Screening crystals of two elements for a given density

Question: which of 11 crystals of two elements has a density of 2.55 g/cm³, within 0.50 g/cm³? The density is calculated with SevenNet-l3i5 in SevenNet, one candidate at a time. The mean atomic mass is known for all candidates and is given here.

```
candidate,mean atomic mass (u)
NiIr (P4/mmm),125.46
ZrAu2 (I4/mmm),161.72
NaI (rock salt),74.95
ScH2 (fluorite),15.66
Zr5Si3 (P6_3/mcm),67.55
Mn3Ir (P6_3/mmc),89.26
Ga3Au (Pm-3n),101.53
Cu3Ru5 (Im-3m),87.00
Ni2Ir3 (C2/m),138.81
Cu3Pd (Cu3Au type),74.26
Zn11Co2 (I-43m),64.39
```

In earlier data on crystals of two elements, candidates whose mean atomic mass is higher mostly also have a density that is higher. The next pick relies on this.

Cu3Ru5 is calculated first. It gives 10.83 g/cm³. This is too high. The next candidate is ScH2, whose mean atomic mass is lower, at 15.66 u. It gives 2.86 g/cm³. That matches 2.55 g/cm³. Search done after two runs.